**Matching a wanted lattice parameter a for Y2Si3N4O3 (P-42_1m) by adjusting the share of Y replaced by Sc**

Question: at which share of Y replaced by Sc does the lattice parameter a of Y2Si3N4O3 (P-42_1m) reach 7.5259 Å, within 0.0060 Å? We answer it with calculations using MACE-MPA-0 in MACE. The available settings are 0, 25, 50, 75 and 100 %. There are no runs at any other setting.

First run, at 75 %: 7.5499 Å. That is too high, and one run does not tell us which way to go. So a second run at 50 %: it gives 7.5656 Å. Wrong direction. We go to 100 %, on the other side, and get 7.5270 Å. This lies within the tolerance of the target, and the search is done.